We look for the share of Si replaced by Ge at which the lattice parameter b of Si (C2/m) reaches 3.91 Å, within 0.01 Å, using r2SCAN in GPAW. Runs can only be done at 0, 37.5, 62.5, 75 and 100 %.

A first run at 0 % returns 3.85 Å. Starting from an extreme setting left just one direction open once the first value proved too low. Next in line is 37.5 %, which yields 3.91 Å. This lies within the tolerance of the target, so the search ends after two runs.